The aim is to find the pressure at which TaC (rock salt) has a Fermi velocity of 9.85 ×10⁵ m/s, to within 0.01 ×10⁵ m/s. Runs are made with LDA (VWN) in FLEUR. Structural relaxation was done first, with PBEsol, and the calculations here were run on the resulting structures. Only the following settings can be run: 0, 2, 4, 6 and 8 GPa.

The first run, at 2 GPa, gives 9.73 ×10⁵ m/s. That is lower than wanted, but from one run the direction is unclear. A run at 4 GPa gives 9.77 ×10⁵ m/s. A straight line through the last two runs reaches the target at about 8.0 GPa. The nearest available setting is 8 GPa, which gives 9.85 ×10⁵ m/s. The result falls within the tolerance. No further runs are needed.

All runs from this search are collected below in the order they were carried out.

```
pressure (GPa)  mean Fermi velocity (×10⁵ m/s)
2                                         9.73
4                                         9.77
8                                         9.85
```